We screen 8 crystals of four elements for an effective hole mass of 2.01 mₑ, with a tolerance of 0.09 mₑ. Each calculation uses PBE+D3 in VASP 6.6.1 and treats a single candidate. The crystal structures were relaxed beforehand with PBE. Known values of the band gap, from earlier calculations, are listed for each candidate in the table.

```
candidate	band gap (eV)
MgZn6CdO8 (Cm)	0.8
MgCdSe2O8 (C2/m)	2.3
AlGa2In2P5 (R3m)	0.8
AgHgAsS3 (Cc)	1.2
CsRb2Sn3I9 (P-3m1)	0.4
Mg2ZnCdO4 (Amm2)	1.5
AlGaCu2S4 (I-4)	1.1
AlGa3In4O12 (R3)	1.7
```

The choice of candidates follows a trend in earlier results for crystals of four elements. There, a larger band gap mostly comes with a larger effective hole mass.

1. AlGa2In2P5 is calculated first. The result is 0.20 mₑ.
2. The result is too low. We therefore pick a crystal with a larger band gap: AlGa3In4O12, at 1.7 eV. It gives 2.96 mₑ.
3. A straight line through the last two results puts the target at a band gap of about 1.4 eV. Among the remaining candidates, Mg2ZnCdO4 comes nearest, at 1.5 eV. It gives 2.46 mₑ.
4. The last two results define a straight line. It meets the target at a band gap of roughly 1.3 eV. We take AgHgAsS3 (1.2 eV), the nearest candidate left, and obtain 1.13 mₑ.

A total of four runs did not yield the wanted crystal. The search rule, together with these results, points to a band gap between 1.2 eV and 1.5 eV. None of the untried candidates has a band gap within these bounds. The result closest to the target was that of Mg2ZnCdO4, at 2.46 mₑ.